I searched 13 crystals that contain nickel for one with a Young's modulus of 185.24 GPa, allowing 7.00 GPa either way. The Young's modulus of each candidate came from a separate SevenNet-l3i5 calculation in SevenNet 0.13.0.

We already have the volume per atom of each candidate from previous calculations. They are:

```
candidate    structure  volume per atom (Å³)
Ni3Pd3Si2         Pmmm                  12.8
Al2NiCu2           R3m                  12.8
CoNiPt2Ge4          Pm                  15.1
Al4NiRh2Ir        Pmm2                  13.4
MgNi2Sn        Heusler                  14.6
Ni3Ir2RuSi3       Amm2                  12.4
CoNiIrMo          Pmmm                  12.8
V6NiGe            Pm-3                  13.2
Co3Ni3Pt2         P4mm                  12.1
LaAl2Ni           Cmmm                  20.3
Al4Co2NiPt      P4/mmm                  12.5
NiPtSiGe        P2_1/m                  14.6
NiPd3Si8          Cmmm                  15.5
```

For crystals that contain nickel, earlier results suggest a trend: the volume per atom and the Young's modulus tend to move in opposite directions, so those with a larger volume per atom mostly have a lower Young's modulus. This guides which one to pick.

1. Starting with NiPtSiGe, the calculated Young's modulus is 105.62 GPa.
2. Since the value falls short, the next candidate is Co3Ni3Pt2, whose volume per atom of 12.1 Å³ is smaller. The result is 245.93 GPa.
3. A straight line through the last two results puts the target at a volume per atom of about 13.2 Å³. Of the crystals left, V6NiGe comes nearest (13.2 Å³), and it gives 119.44 GPa.
4. Drawing a straight line through the last two points, the target should lie near a volume per atom of 12.6 Å³. The closest remaining candidate is Al4Co2NiPt at 12.5 Å³, which gives 138.41 GPa.
5. The result is below the target. I therefore moved to a crystal with a smaller volume per atom, namely Ni3Ir2RuSi3 (12.4 Å³), which gives 181.73 GPa.

This crystal is the answer, since its result is within the tolerance of the target.